The goal is a surface energy of 0.231 J/m², within 0.030 J/m², found among 9 films that contain indium. The surface energy of each candidate is calculated in turn with PET-OMAD-S in UPET. For reference, the table below gives the mean nearest-neighbour distance of the candidates, taken from earlier calculations.

| candidate | crystal structure | film | mean nearest-neighbour distance (Å) |
|---|---|---|---|
| Al2In3P5(11-20) | R3m | 6.1 Å | 2.413 |
| In2Se3(0001) | R-3c | 6.3 Å | 2.582 |
| In2CO(11-20) | P-6m2 | 5.8 Å | 2.184 |
| GaInSb2(11-20) | P3m1 | 4.5 Å | 2.651 |
| AlInCu(110) | half-Heusler | 8.6 Å | 2.566 |
| ZnIn4P4S(11-20) | R3m | 8.2 Å | 2.447 |
| InBi(11-20) | NiAs type | 4.3 Å | 3.074 |
| AlIn2Sb3(100) | I-4m2 | 6.9 Å | 2.744 |
| Ga2InAu2(0001) | P6_3/mmc | 6.6 Å | 2.591 |

In earlier results for films that contain indium, the surface energy was mostly lower where the mean nearest-neighbour distance was larger. This helps decide which candidate to try.

Candidate one is ZnIn4P4S(11-20), which gives 0.621 J/m². The last result sits above the target. Next comes AlIn2Sb3(100), with its larger mean nearest-neighbour distance of 2.744 Å, and it gives 0.491 J/m². That is too high, so next is a crystal with a larger mean nearest-neighbour distance. This is InBi(11-20), at 3.074 Å, and it gives 0.234 J/m². This is the one. No further candidates are needed.